## Volume per atom of WP (I4_1md) as a function of strain along [100] under uniaxial stress

Using PBEsol in VASP, runs at several settings of the strain along [100] under uniaxial stress are made until the volume per atom of WP (I4_1md) lies within 0.01 Å³ of 14.35 Å³. Calculations are available only at 0, +1, +2 and +3 %.

The search begins at +3 %, with a result of 14.44 Å³. Given that stretching a crystal usually gives it more volume and that the present value is too high, the next run uses +2 %. Its result is 14.40 Å³. A straight line through the last two runs reaches the target at about +0.7 %. The nearest available setting is +1 %, which gives 14.35 Å³. The target value 14.35 Å³ is reached within the tolerance, which ends the search.